Finding a suitable minimum direct gap among crystals that contain nitrogen

The aim is to find, among 10 crystals that contain nitrogen, a crystal with a minimum direct gap of 2.302 eV, allowing 0.090 eV. Calculations with LDA in CP2K 2026.2 are done for one candidate after another. We start from the mean atomic mass of the candidates, which is known and listed here.

```
candidate,structure,mean atomic mass (u)
InBN2,Amm2,38
Al3InN4,Cm,31
ScInN2,R-3m,47
YSc3GaN5,R3m,36
AlIn3N4,Cm,53
Al3Ga2BN6,P3m1,26
ScInN2,Pmn2_1,47
Ga4Sb2PN,I-4,71
Ge3P2N2,P2_1/m,44
ZrNCl,Pmmn,47
```

For crystals that contain nitrogen, earlier results indicate that the minimum direct gap is mostly smaller where the mean atomic mass is higher. This relation helps in choosing which candidate to try.

The first candidate is Al3Ga2BN6, and its minimum direct gap comes out as 3.246 eV.

Since the value is too high, we move to a crystal with a higher mean atomic mass, namely InBN2 at 38 u. Its result is 0.652 eV.

Drawing a straight line through the two most recent results, the target corresponds to a mean atomic mass of roughly 30 u. Of the candidates left, Al3InN4 (31 u) is nearest, and its result is 2.443 eV.

Fitting a straight line to the last two results places the target at a mean atomic mass of about 32 u. Among those left, YSc3GaN5 with 36 u comes closest, and the calculation returns 1.080 eV.

Taken together, the results so far and the rule that guided the search place the wanted crystal at a mean atomic mass between 31 u and 36 u. None of the untried candidates falls in that range, so the search ends here without a match. The closest result came from Al3InN4, with 2.443 eV.